Among 8 crystals with the hcp structure, a crystal is sought with a minimum optical phonon frequency of 136.0 cm⁻¹, within a tolerance of 5.0 cm⁻¹. The minimum optical phonon frequency of each candidate is calculated in turn with PBE+rVV10L, using VASP 6.6.1.

The mean nearest-neighbour distance of each candidate is known from earlier calculations and is listed below.

| candidate | mean nearest-neighbour distance (Å) |
|---|---|
| Mg | 3.168 |
| Ru | 2.645 |
| Sn | 3.363 |
| Al | 2.826 |
| Ge | 2.981 |
| Pb | 3.506 |
| Re | 2.750 |
| Os | 2.689 |

Previous results for crystals with the hcp structure indicate that the minimum optical phonon frequency is mostly lower where the mean nearest-neighbour distance is larger. This relation informs the selection.

For Sn, the first candidate, the calculation yields 29.1 cm⁻¹. Being too low, this value points to a crystal with a smaller mean nearest-neighbour distance. Al, with 2.826 Å, is calculated next and gives 132.7 cm⁻¹. The result matches the target of 136.0 cm⁻¹, so this crystal is the one sought.